The minimum direct gap of 9 crystals of four elements is calculated one by one with r2SCAN0 in the unnamed code until one comes to 3.186 eV within 0.200 eV. Before these calculations, all structures had been relaxed with r2SCAN.

Candidates listed with their known mean atomic mass:

```
candidate    structure  mean atomic mass (u)
Y2HfTiO7            Cm                    47
GaInCdO4           R3m                    52
Al2In2SbAs3       Amm2                    79
Sc4AlGaN6         C2/m                    30
Al2In2BiAs3       Amm2                    90
Ba2ZrTiO6       P4/mmm                    51
In5SbAsP3          R3m                    86
AlInBP3             Cm                    41
CdAg2SiTe4       I-42m                   108
```

The candidates are crystals of four elements. Earlier results for crystals of four elements indicate that a higher mean atomic mass mostly comes with a smaller minimum direct gap, and this guides which candidate is tried.

First candidate: Ba2ZrTiO6, giving 4.922 eV.

Too high: the search moves to a higher mean atomic mass, choosing In5SbAsP3 (86 u). The result is 0.697 eV.

Too low: the search moves to a lower mean atomic mass, choosing GaInCdO4 (52 u). The result is 3.281 eV.

GaInCdO4 comes out at 3.281 eV, within tolerance, and the search ends after three runs.